**Search over strain along [010] under uniaxial stress for a target mean nearest-neighbour distance of Ba2TiOF6 (Cc)**

The aim is to find the strain along [010] under uniaxial stress at which Ba2TiOF6 (Cc) has a mean nearest-neighbour distance of 2.1816 Å, within 0.0009 Å. Each run is a PET-OMat-S calculation in UPET 0.3.1. Calculations are limited to -3, -1.5, 0, +1.5 and +3 %.

Run 1, at 0 %: 2.1866 Å.

Value too high. The correction follows from the fact that stretching a crystal usually moves its atoms apart, so -3 % is run next and gives 2.1766 Å.

A straight line through the last two runs reaches the target at about -1.5 %. The nearest available setting is -1.5 %, which gives 2.1817 Å.

This is within the tolerance, and the search ends after three runs.